## Adjusting the biaxial strain in the (001) plane to obtain a chosen density for W (bcc)

To find out at which biaxial strain in the (001) plane the density of W (bcc) equals 20.3 g/cm³ to within 0.1 g/cm³, a series of EAM calculations was run in LAMMPS 22 Jul 2025. Only the settings -4.5, -3, -1.5 and 0 % were available for the runs.

At 0 %, the first calculation gives 19.3 g/cm³. It is known that stretching a crystal usually lowers its density. As the current value was too low, this pointed towards -1.5 %, and that run returned 19.6 g/cm³.

From a linear estimate based on the last two runs, the target should be reached at about -5.0 %. Running at the nearest available setting, -4.5 %, gives 20.2 g/cm³. Since this result lies within the tolerance, the search was complete after three runs.